## Finding the shear strain between [110] and [001] at which AlAs (zinc blende) has the desired band gap

The aim is to find the shear strain between [110] and [001] at which the band gap of AlAs (zinc blende) comes to 1.23 eV, within 0.02 eV. Calculations with RPBE in GPAW are used for this. The runs are restricted to the settings 0, +2.25, +4.5 and +6.75 %. Intermediate values cannot be computed.

The search begins at 0 %, with a result of 1.62 eV. The first value, obtained at the extreme setting, exceeds the target. Only one side is left open, and the next run, with +4.5 %, gives 1.39 eV. By a linear estimate from the last two runs, the target lies near +7.6 %. The closest available setting, +6.75 %, gives 1.24 eV. The result lies within the tolerance of the target value, so the search is complete after three runs.